Screening crystals that contain indium by band gap

Which of the 10 crystals that contain indium has a band gap of 1.04 eV, give or take 0.05 eV? I checked one candidate at a time with MS2 calculations in VASP. Relaxation of the structures was done earlier, with PBEsol. Here are the known values of the mean atomic mass for all the candidates.

| candidate | mean atomic mass (u) |
|---|---|
| GaIn6P7 (R3m) | 70 |
| AlIn3SbAs3 (R3m) | 90 |
| In2PN (P-4m2) | 69 |
| Sc4InN5 (I4/m) | 36 |
| GaIn3P4 (Amm2) | 67 |
| In2AgN (P4/mmm) | 88 |
| GaIn3As4 (Amm2) | 89 |
| AlInO3 (C2/m) | 38 |
| CaLa3In4 (I4mm) | 115 |
| GaIn3Sb4 (Amm2) | 113 |

Among crystals that contain indium, a higher mean atomic mass has mostly gone with a smaller band gap in earlier results. That steered which candidate I picked next. First up was AlIn3SbAs3, with a result of 0.32 eV. Since the result was too low, I moved to a crystal with a lower mean atomic mass, In2PN (69 u), and got 0.00 eV. The result for In2PN moved away from the target, against the rule of thumb, so the mean atomic mass is clearly not all that counts. With the result too low, AlInO3 came next because of its lower mean atomic mass (38 u). It gave 2.42 eV. Too high, so I picked GaIn3P4, whose mean atomic mass of 67 u is higher. Its result was 1.02 eV. This one fits, and the search ended after four runs.